### Finding the pressure at which Al4SbAsP2 (Pmm2) reaches a target density

The aim is the pressure at which Al4SbAsP2 (Pmm2) has a density of 3.295 g/cm³, to within 0.010 g/cm³. Calculations use PBE in VASP. The choice is limited to 0, 1.5, 3 and 6 GPa, since calculations are possible at these settings and at no others.

Starting at 0 GPa, the result is 3.223 g/cm³. It is known that pressure raises the density. Because the current value is too low, the next run used 1.5 GPa and obtained 3.291 g/cm³. This is within the tolerance. The search is complete after two runs.